# Selection from point defects in crystals that contain sulfur by substitution energy

Using r2SCAN in GPAW 26.7.0, we calculate the substitution energy of 10 point defects in crystals that contain sulfur in sequence until one reaches 2.500 eV within 0.100 eV.

Earlier calculations give the distance to the site's neighbours of each candidate:

```
candidate,crystal structure,defect,mean distance to neighbours (Å)
Zr2CS,P6_3/mmc,"P-doped, cell of 32 atoms",2.49
ZnS,zinc blende,"As-doped, cell of 32 atoms",2.37
Pb3TeS2,P-3m1,"Se-doped, cell of 24 atoms",3.12
Zr2Sn2Se3S5,Cm,"Cl-doped, cell of 24 atoms",2.80
NaNbS2,P6_3/mmc,"Li-doped, cell of 32 atoms",2.73
CdCu2SnS4,I-42m,"P-doped, cell of 32 atoms",2.36
CdHgS2,R3m,"Se-doped, cell of 28 atoms",2.65
Re3MoTe4S4,R3m,"Br-doped, cell of 24 atoms",2.52
Be3CdSeS3,P3m1,"As-doped, cell of 32 atoms",2.20
Zn5CdS6,P3m1,"As-doped, cell of 36 atoms",2.44
```

Among point defects in crystals that contain sulfur, previous calculations indicate that those with a larger distance to the site's neighbours tend to have a lower substitution energy. The search uses this trend.

For Se-doped Pb3TeS2, the first candidate, the substitution energy comes out as −0.358 eV. The result falls short of the target. We turn to P-doped Zr2CS, whose distance to the site's neighbours is smaller at 2.49 Å, and obtain 0.280 eV. This is too low, so a crystal with a smaller distance to the site's neighbours follows: As-doped Be3CdSeS3, with 2.20 Å. It gives 2.534 eV. The search concludes with this crystal, which matches the target.